For MoO3 (single layer), the strain along the line at right angles to a shortest lattice vector under uniaxial stress is changed until the ionisation energy is 8.251 eV, within 0.008 eV. All runs are done with PBE in SIESTA. Only the values -1, -0.5, 0, +0.5 and +1 % can be sampled in the calculations.

A first run at 0 % yields 8.291 eV. The result is above the target. A single run cannot show the direction, so the next run is at +0.5 %. It gives 8.334 eV.

A straight line through the last two runs reaches the target at about -0.47 %. The nearest available setting is -0.5 %, which gives 8.252 eV. This is within the tolerance of the target. The search ends here.